The task is to find the share of Co replaced by Pt at which Co4Si3Ge (R3) has a lattice parameter c of 7.709 Å, to within 0.010 Å. The calculations use PBEsol in Quantum ESPRESSO 7.5. The calculations can be set up for the following settings and no others: 0, 6.25, 12.5 and 25 %.

Starting at 25 % gives 7.990 Å.

The first result, taken at an end of the range, was too high. This leaves only one direction open. Running with 12.5 % gives 7.843 Å.

Fitting a straight line to the last two results puts the target near 1.1 %. The run at 0 %, the nearest setting, gives 7.705 Å.

The value is close enough to the target, so the search ends after three runs.